The question addressed here is at which pressure the minimum direct gap of CsPbBr3 (cubic perovskite) comes to 1.85 eV within 0.02 eV. Calculations with SCAN in GPAW provide the answer. Before these calculations, the structures had been relaxed using PBE. Calculations are available only at the settings 0, 0.5, 1 and 2 GPa.

Starting at 0 GPa, the calculation returns 2.04 eV.
The value from the first run, made at the end of the available range, is too high. The search accordingly moves to the settings that remain on one side, beginning with 1 GPa, which gives 1.86 eV.
This value lies within the tolerance of the target, so the search stops here.